The aim was to find the biaxial strain in the (001) plane at which the minimum optical phonon frequency of NaMgAs (P4/nmm) reached 61.52 cm⁻¹, within 3.00 cm⁻¹. This was done with PBE calculations in VASP. Runs were possible at -2.4, -1.2, 0, +1.2 and +2.4 % and at no intermediate or further settings.

The first value obtained, at 0 %, was 82.13 cm⁻¹. The value was too high. Since one run alone did not show which way to go, a second run followed at -2.4 %, giving 95.09 cm⁻¹. A linear estimate from the last two runs put the target at about +3.8 %, so the next run was made at the nearest available setting, +2.4 %. It gave 56.41 cm⁻¹. Since the target fell between the values at 0 % and +2.4 %, +1.2 % was chosen next. It gave 69.73 cm⁻¹. The target of 61.52 cm⁻¹ lay between the results for +1.2 % and +2.4 %, which were neighbouring settings, but neither result was within the tolerance. The closer of the two was +2.4 %, with 56.41 cm⁻¹. A straight line between the two results reached the target at about +1.9 %.